At which thickness of a film with (100) faces does the minimum direct gap of Rb2SiI5Br (I4mm) reach 1.0 eV, to within 0.1 eV? We answer this with PBEsol calculations in the unnamed plane-wave code. The set of possible settings is limited to 3.9, 7.9, 11.8 and 15.8 Å.

Starting at 7.9 Å, we get 0.7 eV. The result lies too low. A single run shows no direction, so we add one at 11.8 Å, giving 0.4 eV.

That moved away from the target. We go to the other side instead, to 3.9 Å, and get 1.0 eV. The result lies within the tolerance, and the search is done after three runs.

The following table gives each of these runs in turn, from first to last.

```
thickness (Å)  minimum direct gap (eV)
7.9                                0.7
11.8                               0.4
3.9                                1.0
```